Among 11 sheets that contain selenium, we look for one with an ionisation energy of 4.68 eV within 0.06 eV, calculating candidates one at a time with HSE06 in VASP. The structures had been relaxed with rev-vdW-DF2 before these calculations. Previously calculated band gaps of the candidates are given in the table below.

| candidate | form | band gap (eV) |
|---|---|---|
| Ti2Tl2AsPSe10 | single layer | 1.745 |
| Ge2BiSbSe5 | parallel, Se over Se | 0.906 |
| Sb4Te3Se3 | single layer | 0.960 |
| Ge4Te2SeS | 2 layers | 1.016 |
| CdPSe3 | single layer | 2.378 |
| Mo2SeS3 | 2 layers | 1.855 |
| Ge4SeS3 | single layer | 1.776 |
| PbBi2Se4 | 2 layers | 0.936 |
| SnSe | 2 layers | 1.319 |
| WSe2 | 2 layers | 1.935 |
| Sn2TeSe | single layer | 0.682 |

Since earlier results for sheets that contain selenium show that a larger band gap mostly goes with a higher ionisation energy, the choice follows this trend.

For the first candidate, Mo2SeS3, the ionisation energy is 6.13 eV. Being too high, the result calls for a smaller band gap. Sn2TeSe, with 0.682 eV, gives 4.16 eV. The straight line through the last two results reaches the target near a band gap of 0.992 eV. The nearest candidate left is Ge4Te2SeS (1.016 eV), with 4.66 eV. This result is within tolerance of the target, so this is the crystal sought.